We want the strain along [110] under uniaxial stress at which Ti2N (rutile) has a uniaxial stress of 5.376 GPa, with a tolerance of 0.600 GPa. Each run is an r2SCAN calculation in the unnamed plane-wave code. Only the following settings can be used in a run: -1.5, -0.75, +0.75 and +1.5 %.

Starting at -0.75 %, the calculation gives -2.957 GPa. The next run uses +0.75 % and gives 2.813 GPa. This choice follows from two facts: the value so far is too low, and more stretching needs more tensile stress. The linear estimate from the last two runs is about +1.42 %. At +1.5 %, the nearest available setting, the result is 5.471 GPa. This is within the tolerance, so the search ends.